Finding the strain along [010] under uniaxial stress that gives CoNi4Si10 (C2/m) the wanted volume per atom

At which strain along [010] under uniaxial stress does the volume per atom of CoNi4Si10 (C2/m) reach 13.15 Å³, within 0.01 Å³? To answer this, we ran PBE calculations in VASP. The available runs cover -1.5, 0, +1.5 and +3 %, and nothing in between or beyond.

The first run, at 0 %, gives 13.22 Å³.
The value so far is too high. Since stretching a crystal usually gives it more volume, the next setting to try is -1.5 %, which gives 13.15 Å³.
It is within the tolerance, so the search is done after two runs.